To find which of 15 crystals of space group Pm reaches a minimum direct gap of 0.94 eV (within 0.07 eV), candidates were run one by one with vdW-DF-C09 in SIESTA 5.4.2. Below are the candidates with their volume per atom, obtained in earlier calculations.

```
candidate	volume per atom (Å³)
Sn4Se3S	25.9
TaNb2VO10	13.4
TaSbO5	14.1
Ta3VS10	26.0
Ge5SnN8	13.1
TaNbO5	13.9
Ta3VO10	13.4
HfGe5N8	13.3
MoTeSe	23.0
Ge4Se3S	22.2
BaSrTi2O6	12.3
TaNb2PO10	13.0
ScSb3Te5Se	30.9
SiGe5N8	12.3
Zn2CdSnO4	13.5
```

For crystals of space group Pm, earlier results link a larger volume per atom to a smaller minimum direct gap in most cases. The choice of candidates follows that trend.

The first candidate is MoTeSe, and its minimum direct gap comes out as 0.83 eV. Next, TaSbO5, picked for its smaller volume per atom of 14.1 Å³ because the last value was too low. It returns 1.41 eV. From the last two results, a linear estimate calls for a volume per atom of roughly 21.3 Å³. Next is Ge4Se3S, with 22.2 Å³, returning 0.92 eV. Target of 0.94 eV met. This crystal is the one the search was after.